We search for the pressure that brings the lattice parameter a of CsNaPb2Br6 (P4/mmm) to 5.810 Å. The tolerance is 0.010 Å. All runs use PET-MAD-S 1.6 in UPET. We can run at 0, 1, 2 and 3 GPa. No other settings are possible.

At 3 GPa, the first run yields 5.663 Å. The current value is too low. The next setting follows from physics, because pressure usually shortens the lattice parameters. We choose 1 GPa. It yields 5.815 Å. The run at 1 GPa gives 5.815 Å, which meets the target of 5.810 Å. The search took two runs. Exactly 5.810 Å would fall at about 1.07 GPa, interpolated between the runs.